Searching crystals that contain niobium for a given formation energy

Which of 17 crystals that contain niobium has a formation energy of -2.344 eV/atom, within 0.100 eV/atom? The formation energy is calculated with LDA in Quantum ESPRESSO 7.5, one candidate at a time.

Earlier calculations give the volume per atom of each candidate, as listed in the table below.

```
candidate	structure	volume per atom (Å³)
Nb2CN	P4/mmm	10.58
K2NbSbO6	Fm-3m	12.29
Nb6SiPb	Pm-3	17.15
HfNbCN	P4/mmm	11.02
NbReB4	P-6m2	9.09
Nb3AlCu2	P4/mmm	14.70
NbCoSi	half-Heusler	14.11
Ta2NbMoO8	Cmm2	11.18
Sr2ScNbO6	Amm2	12.84
NbAs	rock salt	17.42
Hf5NbN6	P-3m1	10.88
Nb4P3C	P3m1	14.27
NbAu3	P4/mmm	16.57
Zr2HfNbN4	P-6m2	11.10
NbBiC2	R3m	18.22
LiNbFeO4	Imma	10.69
TiNb2SiC4	P3m1	12.44
```

Earlier results for crystals that contain niobium show that those with a larger volume per atom mostly have a higher formation energy. This guides the choice. We begin with Nb4P3C. Its formation energy comes out as -0.759 eV/atom. The result is above the target. We therefore turn to a crystal with a smaller volume per atom, namely LiNbFeO4 (10.69 Å³), and obtain -2.307 eV/atom. This is the crystal we were looking for, so the search ends here.